At which pressure does the band gap of MgGeO3 (C2/c) come to 2.437 eV, within 0.007 eV? Runs with rev-vdW-DF2 in VASP 6.6.1 were made to find out. The structures used here came from an earlier relaxation with PBE. Runs were possible only at the following settings: 0, 1.5, 3, 4.5 and 6 GPa.

The first run, at 0 GPa, gave 2.379 eV. After the first run at an extreme setting gave a value that was too low, the search was limited to settings on one side. The result for 3 GPa was 2.452 eV.

The runs at 0 GPa and 3 GPa lay on either side of the target, so 1.5 GPa came next, with 2.415 eV. The search ended without a match. The settings 1.5 GPa and 3 GPa are neighbours, and their results bracketed 2.437 eV, yet both fell outside the tolerance. The nearest was 3 GPa, at 2.452 eV. Linear interpolation between them placed the target at about 2.4 GPa.